Finding the pressure that gives KNbO3 (P4mm) a chosen volume per atom

The target is a volume per atom of 13.14 Å³ for KNbO3 (P4mm). A deviation of up to 0.05 Å³ is acceptable. We change the pressure and calculate with r2SCAN in the unnamed code. Keep in mind that only a few settings are available. They are -2, -1, 0, 0.9, 2.1, 4.5, 9, 15, 22.5 and 30 GPa.

The first run is at 30 GPa. It gives 11.34 Å³. The current value is too low. Here the physics helps, since pressure lowers the volume per atom. The next setting is therefore 9 GPa. It gives 12.28 Å³. A straight line through the two latest points crosses the target at roughly -10.21 GPa. So we go to -2 GPa, the nearest setting. This gives 13.25 Å³. From the last two runs, a linear estimate gives about -0.75 GPa. The nearest available setting is -1 GPa. It yields 13.11 Å³. The result is close enough to the target of 13.14 Å³. We can stop the search now.